I look for the biaxial strain in the (11-20) plane that gives GaBP2 (P3m1) a mean nearest-neighbour distance of 2.074 Å, within 0.002 Å. Method: LDA, run in SIESTA. The available settings are -1.6, -0.8, 0, +0.8 and +1.6 %, and nothing in between.

I start at 0 %. It gives 2.093 Å. So far the result is too high. I know that stretching a crystal usually moves its atoms apart. That points to −0.8 %, and there I got 2.083 Å. A straight line through the last two runs reaches the target at about −1.52 %. The nearest setting available is −1.6 %, which gives 2.074 Å. That meets the target of 2.074 Å, and I end the search.